Finding the strain along [100] under uniaxial stress that gives In2PN (Pmc2_1) a chosen uniaxial stress

We seek the strain along [100] under uniaxial stress at which In2PN (Pmc2_1) has a uniaxial stress of -1.4 GPa, to within 0.1 GPa. The answer comes from SevenNet-l3i5+D3(BJ) calculations run in SevenNet. No settings other than -2, -1, +1 and +2 % can be run.

The initial run is made at +1 % and gives 0.7 GPa. The value so far is too high. It is known that more stretching needs more tensile stress. The next run therefore uses -2 %, which gives -1.4 GPa. This lies within the tolerance of the target, and the search ends.